Which of 15 single layers has an ionisation energy of 5.951 eV, within 0.090 eV? The ionisation energy is calculated for one candidate at a time with HSEsol in VASP. Structures had previously been relaxed with PBEsol.

Earlier calculations provide the band gap for every candidate, as shown below.

| candidate | band gap (eV) |
|---|---|
| CdGeBr4Cl2 | 2.982 |
| Zr3SnS8 | 0.769 |
| BSb | 0.586 |
| Y2MgH8 | 3.895 |
| TlI | 3.234 |
| GeSn3TeSe4S3 | 0.920 |
| ZnBi2S4 | 1.808 |
| Sc2TeSe2 | 1.726 |
| HfSe2 | 1.117 |
| CrBr2Cl | 3.397 |
| Cu2WS4 | 2.578 |
| CoCl2 | 3.672 |
| ZrHfSe2S2 | 1.078 |
| GeS2 | 2.604 |
| Bi4Sb2Te9 | 1.151 |

Among single layers, a larger band gap has mostly gone with a higher ionisation energy in earlier results. The choice of candidates follows this rule. For GeS2, the first candidate, the ionisation energy comes out as 6.354 eV. Too high, so the search turns to a smaller band gap, choosing ZnBi2S4 (1.808 eV), which gives 6.500 eV. Against the rule of thumb, ZnBi2S4 lies further from the target, a sign that band gap is not all that counts. To lower the result, HfSe2, with a smaller band gap of 1.117 eV, is calculated next: 6.012 eV. This crystal meets the criterion, and the search concludes after three runs.